Using HSE06@PBE in GPAW, we calculate the minimum direct gap of 16 crystals that contain magnesium one at a time until one reaches 3.392 eV, within 0.200 eV. The structures used here had previously been relaxed with PBEsol. Each candidate's mean atomic mass, known beforehand, appears in the table below.

```
candidate,mean atomic mass (u)
Mg5ZnSe6 (C2/m),55.1
MgPbO2 (P4/nmm),65.9
K2BaMgP2O8 (P-3m1),30.7
Mg5Cd3Te8 (P222),92.5
MgBeO2 (P3m1),16.3
MgCdTeS (P3m1),74.1
Mg2Cd2TeSe3 (P3m1),79.7
MgAl2O4 (R3m),20.3
MgZnHg2S4 (Pmm2),77.4
MgSiAs2 (I-42d),50.6
Mg4ZnCdO6 (P2/m),30.9
Mg4SiPbO8 (F-43m),32.9
MgZn2Te3 (P6_3mc),89.6
MgZnO2 (Pmm2),30.4
Mg3Zn5SeS7 (P3m1),44.0
MgPbTeSe (R3m),109.5
```

For crystals that contain magnesium, earlier results indicate that the minimum direct gap is mostly smaller where the mean atomic mass is higher. This relation helps in choosing which candidate to try. Starting with MgBeO2, we obtain a minimum direct gap of 6.291 eV. Being above the target, this result leads us to Mg5ZnSe6, which has a higher mean atomic mass of 55.1 u. The calculation returns 2.210 eV. Fitting a straight line to the last two results places the target at a mean atomic mass of about 43.9 u. Among those left, Mg3Zn5SeS7 with 44.0 u comes closest, and the calculation returns 2.840 eV. Drawing a straight line through the two most recent results, the target corresponds to a mean atomic mass of roughly 34.3 u. Of the candidates left, Mg4SiPbO8 (32.9 u) is nearest, and its result is 3.444 eV. The search thus ends with this crystal, which matches the target of 3.392 eV within the tolerance. In total it took four runs.